The task is to find the share of Cd replaced by Mg that brings the mean nearest-neighbour distance of CdS (rock salt) to 2.73 Å, within 0.01 Å. Each run is a calculation with PBE in Quantum ESPRESSO. The allowed settings are 0, 25, 50, 75 and 100 %, and no others.

A first calculation at 50 % yields 2.69 Å. We are below the target. To find the direction, we make a second run at 0 %. It yields 2.75 Å.

The linear estimate is 17 %. Of the available settings, 25 % is nearest. It yields 2.72 Å. The tolerance is met. The search took three runs.